The task is to find the biaxial strain in the (100) plane at which NbRu2Mo (P4/mmm) has a Fermi velocity of 4.577 ×10⁵ m/s, within 0.005 ×10⁵ m/s. For this, calculations are made with PBEsol in VASP 6.6.1. Runs are restricted to a fixed set of settings, namely -0.75, 0, +0.75 and +1.5 %.

To begin with, a calculation is made at -0.75 %. It gives 4.628 ×10⁵ m/s.

The first run was made at an end of the range, and the value obtained was too high. Only the settings on one side therefore remain, so +0.75 % is tried next. It gives 4.579 ×10⁵ m/s.

The result is close enough to the target, 4.577 ×10⁵ m/s, and no further runs are needed. In total, two runs were made.